In this example we ask which of 10 crystals of space group C222 has a minimum direct gap of 6.984 eV, within 0.200 eV. The minimum direct gap is calculated for one candidate at a time, using HSE06 in VASP. All structures had been relaxed beforehand, using PBE. The following table lists the known mean atomic mass of each crystal.

```
candidate  mean atomic mass (u)
W2MoSi6                      70
ZrGe3O8                      36
ZrSi2O6                      27
Cd2HgTe3                    135
Hf2GeO6                      58
Ti2GeO6                      29
Ti2SnO6                      34
Zr2GeO6                      39
ZrHf2TiS8                    63
WMo2Si6                      60
```

For crystals of space group C222, earlier results suggest a simple rule: where the mean atomic mass is higher, the minimum direct gap is mostly smaller. We let this rule guide the search.

The first candidate is Ti2GeO6, with a calculated minimum direct gap of 5.322 eV. This is too low, so we next choose a crystal with a lower mean atomic mass: ZrSi2O6, whose mean atomic mass is 27 u. It gives 6.915 eV. This crystal meets the target within the tolerance, which concludes the search.